**Choosing pressure to set the volume per atom of Mn3Ni7PdPt (Pmmm)**

I search for the pressure that brings the volume per atom of Mn3Ni7PdPt (Pmmm) to 11.26 Å³ ± 0.02 Å³, calculating with SOGGA in VASP 6.6.1. Runs are available at 0, 1.5, 3 and 6 GPa and at no other settings.

My first run is at 0 GPa. It gives 11.56 Å³. Result so far: too high. It is known that pressure lowers the volume per atom, which points to 3 GPa. That run gives 11.40 Å³.

A linear estimate from the two latest runs gives about 5.6 GPa. The closest setting I can use is 6 GPa. It gives 11.25 Å³. This meets the target within the tolerance, which ends the search after three runs.